This example shows how to search for the share of Zr replaced by Al that brings the density of ZrB2 (P6/mmm) to 5.2 g/cm³, within 0.2 g/cm³. Each run is a PBEsol calculation in VASP 6.6.1. Runs are possible at 0, 33.3, 66.7 and 100 %, and at no other settings in between or beyond these.

Our first calculation is at 100 %. The result is 3.2 g/cm³.
As the first run was made at an end of the range and fell short, there is just one direction left to explore. Trying 33.3 % gives 5.2 g/cm³.
This lies within the tolerance, so the search is finished after two runs.